In-plane stress of CuAgCl2 (P3m1) and the biaxial strain in the (0001) plane required for a given value

Calculations with PBE in VASP 6.6.1 are carried out at several values of the biaxial strain in the (0001) plane until the in-plane stress of CuAgCl2 (P3m1) lies within 0.1 GPa of 0.5 GPa. The settings open to calculation are restricted to -2.4, -1.2, +1.2 and +2.4 %.

A first run at -1.2 % gives -0.4 GPa. Given that more stretching needs more tensile stress, a value that is too low points towards +2.4 %. The run at that setting gives 0.9 GPa. The straight line through the two most recent results meets the target at about +1.3 %. The nearest possible setting is +1.2 %, and it gives 0.4 GPa. The result meets the target within the tolerance, and the search stops here, after three runs.